Using rev-vdW-DF2 in Quantum ESPRESSO, we search for the biaxial strain in the (0001) plane at which the band gap of ZrSeS (P3m1) equals 0.64 eV to within 0.01 eV. In answering this, we are restricted to the settings at which a run can be made, namely 0, +1, +2 and +3 %.

Our first run is made at 0 % and returns 0.48 eV.

The first run was made at one end of the range of settings, and its value came out too low. Only settings on one side of it are left to try, so we turn next to +1 %, which gives 0.61 eV.

That step moved the right way yet fell short, so the next run is at +2 %, further along, and it yields 0.64 eV.

That falls within the tolerance, so no further runs are needed, and the search is complete after three runs.